There are 15 sheets that contain selenium to choose from, and the one wanted has an electron affinity of 5.490 eV, to within 0.070 eV. Its electron affinity is found by calculations with PBEsol in the unnamed plane-wave code, done for one candidate after another.

The band gap of each candidate is already known from earlier calculations and is listed in the table below.

| candidate | band gap (eV) |
|---|---|
| WSe2 | 1.687 |
| Zr2SeS3 | 0.677 |
| PtSnSe2S2 | 0.722 |
| Sc2TeSeS | 0.950 |
| WSeS | 1.705 |
| ZrHf2SeS5 | 0.928 |
| GaSe | 2.099 |
| HfTiSe2S2 | 0.000 |
| Bi2Sb4Se9 | 0.501 |
| Bi2Sb2Te4SeS | 0.698 |
| BiSbTe2Se | 0.677 |
| Hf3SeS5 | 0.861 |
| W3Te2Se4 | 1.431 |
| SnSe | 0.709 |
| In2SbAsTe3Se3 | 0.433 |

For sheets that contain selenium, previous calculations suggest that a larger band gap usually goes together with a smaller value of the electron affinity. The search made use of this trend. The search starts with PtSnSe2S2, which gives 4.712 eV. The value is too low. The next choice is therefore HfTiSe2S2, which has a smaller band gap of 0.000 eV, and its result is 5.491 eV. Since this lies within the tolerance, this crystal is the one being searched for.